We search 14 crystals that contain strontium for one with a formation energy of -1.0639 eV/atom, within 0.1000 eV/atom. Each candidate is calculated separately with PBEsol in GPAW.

The table lists the mean nearest-neighbour distance of each candidate from earlier calculations.

```
candidate   structure  mean nearest-neighbour distance (Å)
SrZrN2           R-3m                                 2.35
Sr2VSnS6        P-3m1                                 2.59
Sr6CSN2        P4/mmm                                 2.68
SrCaNb2O6        Imm2                                 2.10
SrTi2PbS6      P4/mmm                                 2.55
BaSrRuO4         I4mm                                 2.15
SrNbCrPbO6      F-43m                                 2.12
Sr2TaSnO6      P4/mmm                                 2.18
SrMgF4           R-3m                                 2.19
SrNiTeO          Cmcm                                 2.22
Sr2HfPbO6       Fm-3m                                 2.23
SrHfS3           P4mm                                 2.56
SrCaZr2O6        Imm2                                 2.14
SrBiAsS6         P312                                 2.46
```

Earlier results for crystals that contain strontium show that a larger mean nearest-neighbour distance mostly goes with a higher formation energy. This guides the choice.

We calculate SrZrN2 first and get -1.4636 eV/atom. That falls short. A larger mean nearest-neighbour distance should help, so we take SrTi2PbS6 with 2.55 Å. It yields -1.2087 eV/atom. A line through the last two points suggests a mean nearest-neighbour distance of roughly 2.66 Å. Among those left, Sr6CSN2 is closest at 2.68 Å and gives -0.3568 eV/atom. From the last two results, a straight line gives about 2.57 Å for the mean nearest-neighbour distance. We take SrHfS3 (2.56 Å) and get -1.7407 eV/atom. Fitting a straight line to the last two results points to about 2.62 Å in mean nearest-neighbour distance. Among those left, Sr2VSnS6 is nearest with 2.59 Å. Its result is -1.1025 eV/atom. This crystal fits, and the search is done after five runs.